The biaxial strain in the (001) plane at which NaLi2CuO2 (I4mm) reaches a target minimum direct gap

Which biaxial strain in the (001) plane yields a minimum direct gap of 3.678 eV (within 0.007 eV) for NaLi2CuO2 (I4mm)? We answer with TASK calculations in GPAW 26.7.0. Before these calculations, PBEsol relaxes the crystal structures. The set of possible settings consists of -3, -1.5, 0, +1.5 and +3 % and nothing in between.

At -3 %, the first calculation yields 3.774 eV. We start at the end of the available settings, and the value comes out too high. The remaining settings all lie on one side, so we take 0 % next and find 3.709 eV. The last two runs, joined by a straight line, reach the target near +1.4 %. The run at +1.5 %, the nearest setting, returns 3.681 eV. The result meets the target 3.678 eV within the tolerance, and we stop here after three runs.